**Search among crystals that contain antimony for a wanted band gap**

The task was to find which of 12 crystals that contain antimony had a band gap of 0.72 eV, within 0.07 eV. The band gap was calculated with HSE06 in the unnamed code for one candidate at a time. All structures used here had first been relaxed with r2SCAN.

For all candidates, the mean atomic mass was available in advance, as listed in the following table.

```
candidate     structure  mean atomic mass (u)
La2SbTe3         P4/nmm                130.40
Al3GaInSb5          R3m                 87.43
Ga6Sb5As             Cm                 91.84
Ga3InSb2As2        P3m1                 89.67
Ga3InSbAs3           Cm                 83.81
Mg2Ge2Sb3P           C2                 73.77
AlGa2InSbAs3         Cm                 78.47
GaIn5SbP5          Pmm2                 76.70
Zr6ZnSb2          P-62m                 95.14
Al3SbAsP           Imm2                 51.43
B6SbP5             P31m                 28.46
Sc2Sb            P4/nmm                 70.56
```

Earlier results for crystals that contain antimony showed that those with a higher mean atomic mass mostly had a smaller band gap, and this guided the choice of candidates. The search began with La2SbTe3. Its band gap was calculated as 0.00 eV. Because the last result was too low, Zr6ZnSb2, with a lower mean atomic mass of 95.14 u, was calculated next and gave 0.00 eV. Since the value was too low, the next candidate had a lower mean atomic mass. This was Mg2Ge2Sb3P, with a mean atomic mass of 73.77 u, and it gave 1.17 eV. From the last two results, a linear estimate pointed to a mean atomic mass of about 81.99 u. Among the remaining candidates, Ga3InSbAs3 was closest, with 83.81 u, and its result was 0.68 eV. Ga3InSbAs3 met the target of 0.72 eV with 0.68 eV, after four runs.